## Crystals of space group Cm selected by band gap

This section identifies which of 12 crystals of space group Cm has a band gap of 1.40 eV, within 0.08 eV. The band gap is calculated for one candidate at a time with HSE06@PBE in GPAW. The calculations start from structures that had already been relaxed with r2SCAN. The mean atomic mass of each candidate is already known and is listed below.

```
candidate	mean atomic mass (u)
MgCd2HgSe4	95.7
Al2InAsP2	50.9
Be5HgTe6	84.3
CdPb3Te2Se2	143.4
Al12SbAs2P9	36.4
ZnIn2TeSe3	94.2
Bi3SbTe5Se	146.6
Al2Ga4SbAs3P2	61.8
In2SiGeO7	40.2
CaMg2CdSe4	64.6
NaLiY2Te4	89.8
Ge4SnTe5	104.7
```

In earlier work on crystals of space group Cm, crystals with a higher mean atomic mass were mostly found to have a smaller band gap. The search uses this tendency to select candidates.

1. Al12SbAs2P9 is taken first and gives 1.62 eV.
2. As the result exceeds the target, the next candidate has a higher mean atomic mass. This is In2SiGeO7, at 40.2 u, which gives 4.23 eV.
3. The result for In2SiGeO7 moved away from the target, contrary to the rule of thumb, so the mean atomic mass does not determine the outcome alone. The search continues. A result above the target calls for a crystal with a higher mean atomic mass. The next candidate, CdPb3Te2Se2 (143.4 u), gives 0.98 eV.
4. The value lies below the target. The search therefore moves to MgCd2HgSe4, with a lower mean atomic mass of 95.7 u, and obtains 1.40 eV.

The result matches the target of 1.40 eV within the tolerance, so this is the crystal that was looked for.